### Searching among crystals of space group P6_3mc for a chosen elastic constant C11

Among 11 crystals of space group P6_3mc, I looked for one with an elastic constant C11 of 64.66 GPa within 3.00 GPa, calculating the elastic constant C11 with PBE+D3(BJ) in VASP for one candidate at a time.

The mean nearest-neighbour distance of every candidate is known from earlier calculations and is given in the following table.

| candidate | mean nearest-neighbour distance (Å) |
|---|---|
| HfTeS | 2.658 |
| GaInS2 | 2.441 |
| SnS2 | 2.582 |
| LaTeCl | 3.001 |
| GaInSe2 | 2.571 |
| TiTeS | 2.536 |
| ZrS2 | 2.557 |
| SnO2 | 2.117 |
| GeSeS | 2.481 |
| YTeCl | 2.853 |
| TiS2 | 2.408 |

Earlier results for crystals of space group P6_3mc show that those with a larger mean nearest-neighbour distance mostly have a lower elastic constant C11. I used this trend to guide the choice of candidates.

The first candidate was HfTeS, for which I obtained an elastic constant C11 of 84.48 GPa. The result lies above the target, which calls for a larger mean nearest-neighbour distance. I took YTeCl, at 2.853 Å, and its calculation gave 63.73 GPa. With this result inside the tolerance, I identified this crystal as the one sought.